Tuning the volume per atom of ZrSiC2 (P6_3mc) through the biaxial strain in the (0001) plane

At which biaxial strain in the (0001) plane does the volume per atom of ZrSiC2 (P6_3mc) reach 13.491 Å³, within 0.030 Å³? We answer this with a series of PBEsol calculations in Quantum ESPRESSO 7.5. Only the settings 0, +1, +2 and +3 % were available for the calculations, and any answer must be drawn from them.

At 0 %, the initial run gives 13.099 Å³. The value so far was too low. Because stretching a crystal usually gives it more volume, the next run used +2 %, which gave 13.479 Å³. This lies within the tolerance, so the search ends here.